Calculations with PET-MAD-S 1.6+D3(BJ) in UPET were used to determine the share of Ga replaced by In at which Ga2O3 (R-3c) attains a lattice parameter c of 13.4428 Å, within 0.0600 Å. Only the settings 0, 25, 50, 75 and 100 % are accessible in the present set of runs.

The first run, at 25 %, gives 13.6463 Å. A second run at 50 %, made because the first value was too high and the direction not yet known, yields 13.7534 Å.

Because the previous step led away from the target, we tried 0 % instead, which yields 13.4109 Å. This lies within the tolerance, and the search for 13.4428 Å ended after three runs. Between the runs, interpolation places 13.4428 Å at about 3.4 %.